The biaxial strain in the (0001) plane needed for a set density of K2RuBr3Cl3 (R3m)

At which biaxial strain in the (0001) plane does the density of K2RuBr3Cl3 (R3m) reach 3.216 g/cm³, within 0.008 g/cm³? Answered by PBE calculations in VASP. Settings other than 0, +1, +2 and +3 % cannot be run.

The first setting, 0 %, gives 3.240 g/cm³. Because stretching a crystal usually lowers its density and the current value is too high, +2 % is tried next. It gives 3.159 g/cm³. By a linear estimate the target lies at about +0.6 %. Next run at +1 %, the nearest setting: 3.199 g/cm³. No match. The target of 3.216 g/cm³ sits between the results for the adjacent settings 0 % and +1 %, both outside tolerance. +1 % is closest with 3.199 g/cm³. A straight line between the two results meets the target at roughly +0.6 %.